Calculations with MACE-MPA-0+D3(BJ) in MACE 0.3.16 were used to establish the biaxial strain in the (111) plane at which YN (rock salt) attained a volume per atom of 14.411 Å³, with a tolerance of 0.020 Å³. The grid of settings comprised -1.5, -1, -0.5 and 0 % only.

The search began at 0 %, where the value was 14.512 Å³. Because stretching a crystal usually gives it more volume, and the result up to that point was too high, -1 % was chosen next. It gave 14.288 Å³. The straight line through the previous two runs crossed the target at about -0.45 %. At -0.5 %, the setting nearest to this, the value was 14.400 Å³. The value was within the tolerance, and the search was complete after three runs.